### Adjusting the pressure to set the lattice parameter c of BiSbO4 (Cmmm)

At which pressure does the lattice parameter c of BiSbO4 (Cmmm) reach 3.234 Å, within 0.003 Å? We answer this with a series of PBEsol calculations in VASP. Because the runs could be performed only at 0, 4, 8 and 12 GPa, the search for the wanted value is restricted to these settings.

The search opens with a run at 0 GPa, which gives 3.274 Å. The value so far was too high. Because pressure usually shortens the lattice parameters, the next run used 4 GPa, which gave 3.253 Å. Following a linear estimate of about 7.6 GPa from the last two runs, we take the closest available setting, 8 GPa, which gives 3.234 Å. The result falls within the tolerance, which ends the search after three runs.

For reference, the runs discussed so far are gathered below in the sequence in which they were performed.

```
pressure (GPa)  c (Å)
0               3.274
4               3.253
8               3.234
```